The share of Ga replaced by Al is sought at which the transverse speed of sound of GaN (zinc blende) comes to 4.443 km/s, within 0.100 km/s. The transverse speed of sound is calculated with PBEsol in VASP. Restriction: the setting is limited to 0, 25, 50, 75 and 100 %.

Starting at 0 %: 4.170 km/s. Since the first run already sat at an end of the range and came out too low, every remaining candidate lies on one side of it. Next: 25 %. Result: 4.472 km/s. The result lies within the tolerance around the target 4.443 km/s. The search stops after two runs.